Using PBE+D3(BJ) in the unnamed plane-wave code, we vary the biaxial strain in the (0001) plane for WMoSe2S2 (P3m1) until its band gap comes to 0.86 eV, within 0.01 eV. Runs are possible only at the following settings: -4.5, -3, -1.5 and 0 %.

At 0 %, the first result is 0.73 eV.
Since the first run already used a setting at the edge of the range and gave too low a value, only one direction is left. The run with -3 % gives 0.80 eV.
A straight line through the two latest results hits the target at about -5.6 %. The closest setting is -4.5 %, with a result of 0.86 eV.
The result lies within the tolerance, and the search is done after three runs.

The following table gives each of these runs in turn, from first to last.

```json
[
  {"strain (%)": 0, "band gap (eV)": 0.73},
  {"strain (%)": -3, "band gap (eV)": 0.80},
  {"strain (%)": -4.5, "band gap (eV)": 0.86}
]
```